Using PBEsol in GPAW 26.7.0, we calculate the density of states near the Fermi level of candidates from a set of 9 crystals of space group P4/mmm that contain bromine, one at a time, until one lies within 0.010 states/eV per atom of 0.216 states/eV per atom.

From earlier calculations we already know the volume per atom of every candidate. The values are collected here:

\begin{tabular}{lr}
\hline
candidate & volume per atom (Å³) \\
\hline
BaNa2BrN & 24.5 \\
Mg2PbPBr3 & 26.2 \\
Sc2PBr & 18.0 \\
Ca2SnPBr3 & 28.6 \\
RbAu3IBrCl2 & 26.9 \\
Mg2SnPBr3 & 25.1 \\
Cs2AgAsBr6 & 31.8 \\
Tl2PBr & 24.8 \\
Cs2LiAsBr6 & 31.5 \\
\hline
\end{tabular}

Among crystals of space group P4/mmm that contain bromine, a larger volume per atom mostly goes with a lower density of states near the Fermi level, according to earlier results. That helps us decide which candidate to try. For Cs2AgAsBr6, the first crystal we try, the result is 0.134 states/eV per atom. We are below the target. The next crystal, Cs2LiAsBr6, has a smaller volume per atom (31.5 Å³) and gives 0.222 states/eV per atom. This is the one we were looking for, found after two runs.